I want to find which of 10 films that contain zinc has an ionisation energy of 6.6 eV, within 0.1 eV. I calculate the ionisation energy one candidate at a time with HSE06@PBE in GPAW. The crystal structures were relaxed beforehand with PBEsol, not with the method used here.

Earlier calculations give the following band gap for the candidates:

| candidate | crystal structure | film | band gap (eV) |
|---|---|---|---|
| Zn3Se2S(100) | Cmc2_1 | 11.7 Å | 3.19 |
| MgZn3Se2S2(11-20) | P3m1 | 3.9 Å | 4.06 |
| ZnHgS2(11-20) | P3m1 | 7.9 Å | 2.51 |
| ZnTe(11-20) | wurtzite | 10.7 Å | 2.81 |
| Zn2TeS(11-20) | P3m1 | 8.1 Å | 2.85 |
| Na2ZnGeO4(110) | C222_1 | 10.9 Å | 4.39 |
| MgZnO2(11-20) | P3m1 | 4.9 Å | 3.98 |
| ZnSiN2(010) | Pna2_1 | 9.4 Å | 3.96 |
| ZnCdSeS(11-20) | R3m | 10.0 Å | 2.49 |
| MgZn3O4(11-20) | P3m1 | 4.9 Å | 3.65 |

For films that contain zinc, earlier results suggest that the ionisation energy is mostly higher when the band gap is larger. I pick the next candidate with this in mind.

I start with MgZn3Se2S2(11-20), which gives 7.0 eV.

Too high, so I move to a smaller band gap and pick MgZn3O4(11-20) (3.65 eV). The result is 7.3 eV.

With MgZn3O4(11-20) the value went the wrong way, contrary to the rule of thumb. The band gap alone does not decide it, and I go on. To bring the value down I go to a smaller band gap: ZnTe(11-20) at 2.81 eV gives 5.7 eV.

Going by a straight line through the last two results, the target lies near a band gap of 3.28 eV. The closest remaining candidate is Zn3Se2S(100), at 3.19 eV, which gives 6.6 eV.

This is the crystal I was looking for.